Target: a mean nearest-neighbour distance of 1.5853 Å, give or take 0.0500 Å. Candidates: 14 crystals of four elements. Method: PBE+D3(BJ) in VASP, one crystal per run.

Known beforehand, the mean atomic mass of the candidates:

| candidate | mean atomic mass (u) |
|---|---|
| Ag2PS4N (Cm) | 49 |
| NbInP2Cl2 (P2/m) | 57 |
| NbW2MoS8 (Imm2) | 68 |
| GeSnSb4Se8 (Cm) | 94 |
| Sc2Bi2As3I3 (C2/m) | 111 |
| NbSn3Se4S4 (P3m1) | 74 |
| Sc2HgTe2S2 (R3m) | 87 |
| TiWTe2Se2 (P-6m2) | 107 |
| ZrTiSe2S2 (P3m1) | 60 |
| GaAgSb2Se5 (P3m1) | 91 |
| InB7P4N4 (Pmm2) | 23 |
| ZrHfBr3Cl5 (P1) | 69 |
| Al3GaB4N8 (Pmm2) | 19 |
| Al3GaC2O2 (Pm) | 26 |

In earlier results for crystals of four elements, mean atomic mass and mean nearest-neighbour distance mostly rise together: a higher mean atomic mass, a larger mean nearest-neighbour distance. That tells us where to look.

NbSn3Se4S4 first. Its mean nearest-neighbour distance is 2.6469 Å. The result is above the target, so we move to a lower mean atomic mass. Al3GaB4N8 has 19 u and gives 1.5766 Å. That matches the target of 1.5853 Å, so this crystal is the one, found after two runs.